The question for Si5GeC6 (P3m1) is at which pressure its mean nearest-neighbour distance reaches 1.8763 Å, within 0.0009 Å. We are answering it with PET-MAD-S 1.6 calculations in UPET. Only 0, 2, 4 and 6 GPa are open to us as settings for the runs.

The first run, at 0 GPa, gives 1.8940 Å.
Our current value is too high, and pressure usually brings the atoms closer together. That tells us which side to search, so the next setting was 4 GPa, giving 1.8822 Å.
A linear estimate from the last two runs points to about 6.0 GPa. The nearest available setting is 6 GPa, and it gives 1.8766 Å.
This meets the target of 1.8763 Å within the tolerance, and the search is finished.

All runs from this round are collected below, oldest first.

| pressure (GPa) | mean nearest-neighbour distance (Å) |
|---|---|
| 0 | 1.8940 |
| 4 | 1.8822 |
| 6 | 1.8766 |